The aim is to find the pressure at which the volume per atom of CaAg2S2 (P-3m1) reaches 19.4 Å³, within 0.2 Å³. This is determined by calculations with HSE06 in VASP 6.6.1. Calculations can be carried out only at the following settings: 0, 5, 10 and 20 GPa.

A first calculation at 0 GPa gives a value of 20.9 Å³. At this stage the result was too high. It is known that pressure lowers the volume per atom. Accordingly, the search moved to 10 GPa, where the calculated value was 18.5 Å³. A linear estimate from the last two runs places the target near 6.3 GPa. The closest available setting is 5 GPa, which gives 19.5 Å³. This satisfies the tolerance. In total the search comprised three runs.